The question is at what strain along [11-20] under uniaxial stress the maximum atomic spin moment of ReW3Se8 (P-6m2) equals 0.35 μB, give or take 0.01 μB. Each run is a PBE+D3(BJ) calculation in the unnamed plane-wave code. Keep in mind that runs are restricted to -0.8, 0, +0.8 and +1.6 %.

Run one is at +1.6 % and yields 0.42 μB. We started at the end of the range, and the result came out too high. That leaves settings on one side only. Next is 0 %, which gives 0.28 μB. The linear estimate from the last two runs is about +0.80 %. The closest available setting is +0.8 %, and it gives 0.35 μB. Good enough. The search is finished.